Goal: among 13 crystals of 5 elements, find one with a Debye temperature of 403.1 K within 8.0 K. The Debye temperature is computed with SevenNet-l3i5 in SevenNet 0.13.0 for one candidate after another. The table below lists the volume per atom of each candidate from earlier calculations.

```
candidate,structure,volume per atom (Å³)
TaWMo2As2P2,Pm,15.9
HfVNiPt5Si8,Pm,15.1
Ba3Sr3GaBiO2,P-4m2,31.4
Ba2Ti4SnPbO12,Amm2,14.8
CsHf2AlS5O,Amm2,23.8
Al4In4SbAs3P4,Cm,25.7
Al2GaInTe3Se,Immm,25.7
AlNi2Cu3AgSn,Pmm2,13.8
AlGaIn4As5P,Cm,27.0
Ti2CoCu2Pt2Ru,Pmmm,13.8
Sr2CaMgC4O12,Pm,12.2
LuYSiGeO7,P1,13.6
ZrHfGeSnO8,Pm,12.1
```

Earlier results for crystals of 5 elements show that those with a larger volume per atom mostly have a lower Debye temperature. This relation guides the choice among the candidates.

1. Starting with Al4In4SbAs3P4, I obtain a Debye temperature of 302.1 K.
2. Below the target, so next comes TaWMo2As2P2, whose volume per atom is smaller at 15.9 Å³. It gives 345.0 K.
3. Since the result is below the target, I picked a crystal with a smaller volume per atom: ZrHfGeSnO8, at 12.1 Å³. It gives 534.0 K.
4. Linear estimate from the last two results: a volume per atom of about 14.7 Å³. Nearest remaining candidate: Ba2Ti4SnPbO12, with 14.8 Å³. Result: 346.8 K.
5. That is too low, so the next candidate should have a smaller volume per atom. I chose Sr2CaMgC4O12, whose volume per atom is 12.2 Å³. It gives 397.5 K.

That matches the target of 403.1 K, and the search ends after five runs.